So for SiTe2 (I-42d), we're looking for the thickness of a film with (110) faces where the electron affinity comes out at 4.181 eV, within 0.010 eV. The runs are PBE, done in GPAW. Structures first, then these numbers. The structures were relaxed with PBEsol. Runs are possible at 6.7, 11.1, 15.5 and 20 Å. That's the full list.

The first run is at 11.1 Å, and it gives 4.138 eV. The value is too low. To see which way it moves, we need a second run. At 6.7 Å it's 3.797 eV. Wrong direction. We turn around and try 15.5 Å. Result: 4.152 eV. We're closer, but not there yet. Keep going, to 20 Å. That gives 4.177 eV. So the answer is 20 Å, with 4.177 eV. We needed four runs to get there.